For GaInTl2Se4 (P2/m), the ionisation energy depends on thickness of a film with (110) faces. Which value gives 4.677 eV, within 0.008 eV? PBEsol calculations in VASP decide. We may pick from 6.8, 10.2, 13.6 and 17 Å. No other setting can be run.

The first run, at 6.8 Å, gives 5.483 eV. At the end of the range, the first run gave a value that is too high. That leaves settings on one side only. Next is 13.6 Å, which gives 4.694 eV. Closer, but not there. A run further on, at 17 Å, gives 4.674 eV. It meets the tolerance. In total the search took three runs.